# Finding the strain along [100] under uniaxial stress at which MgSiO3 (Pnma) has a given mean nearest-neighbour distance

Exercise: at which strain along [100] under uniaxial stress does the mean nearest-neighbour distance of MgSiO3 (Pnma) reach 1.821 Å, within 0.001 Å? We answer this with calculations using LDA in CP2K. Only the following settings can be computed: -0.75, 0, +0.75 and +1.5 %.

At 0 %, the first calculation gives 1.826 Å. The value so far is too high. We know that stretching a crystal usually moves its atoms apart. So the next setting is -0.75 %, on the side this points to. It gives 1.821 Å. This is within the tolerance, so the search ends.